Objective: a mean nearest-neighbour distance of 2.471 Å ± 0.002 Å for ZnHgSe2 (Pna2_1), reached by adjusting the thickness of a film with (100) faces. Method: r2SCAN, run in the unnamed plane-wave code. Runs can only be made at the following settings: 3.6, 7.2, 10.7 and 14.3 Å.

A first run at 7.2 Å gives a value of 2.443 Å. This is too low, and the direction is not yet known. A second run at 14.3 Å gives 2.471 Å. This is within tolerance of the target, and the search ends.